Matching a set formation energy: survey of crystals that contain vanadium

Which of 13 crystals that contain vanadium has a formation energy of -2.448 eV/atom, within 0.100 eV/atom? Candidates are calculated one by one, using PBEsol in VASP.

The volume per atom of each candidate is known from earlier calculations and is listed below.

| candidate | structure | volume per atom (Å³) |
|---|---|---|
| VAlO4 | I4_1/a | 9.8 |
| VPd2Pt2Ge | Pmmm | 15.8 |
| VCu4O4 | I-4 | 11.0 |
| V2GeSn | R3m | 18.6 |
| ScVNi2 | P4/mmm | 13.6 |
| VRh2Sn | I4/mmm | 14.8 |
| Ti2V2WC5 | R-3m | 9.5 |
| V4GeSnC4 | Imm2 | 13.8 |
| VWSi4 | P4/mmm | 13.0 |
| V2O5 | Pmmn | 12.5 |
| Li3VO4 | Pnma | 10.8 |
| NbVMo2O8 | P2/m | 10.7 |
| ZrNb4VN6 | P3m1 | 10.4 |

The selection draws on earlier results for crystals that contain vanadium, in which a larger volume per atom has mostly been accompanied by a higher formation energy. The first calculation, for V2GeSn, yields 0.433 eV/atom. The value exceeds the target. We therefore moved to Li3VO4, whose volume per atom is smaller at 10.8 Å³, and obtained -2.428 eV/atom. That identifies the crystal sought. The search is complete after two runs.